The question is which thickness of a film with (110) faces brings the density of states near the Fermi level of RuSi (CsCl type) to 0.35 states/eV per atom, within 0.02 states/eV per atom. Calculations with PBEsol in VASP 6.6.1 answer it. The set of possible settings is limited to 4.1, 6.2, 8.2 and 10.3 Å.

The first run, at 6.2 Å, gives 0.52 states/eV per atom. The result lies above the target. With one point, the trend is unknown. The next run, at 4.1 Å, gives 0.79 states/eV per atom. The last step went the wrong way. The next run is at 8.2 Å, on the other side. It gives 0.42 states/eV per atom. The direction was right, the step too short. So the search continues to 10.3 Å. The result is 0.35 states/eV per atom. This is close enough to 0.35 states/eV per atom. The search is complete.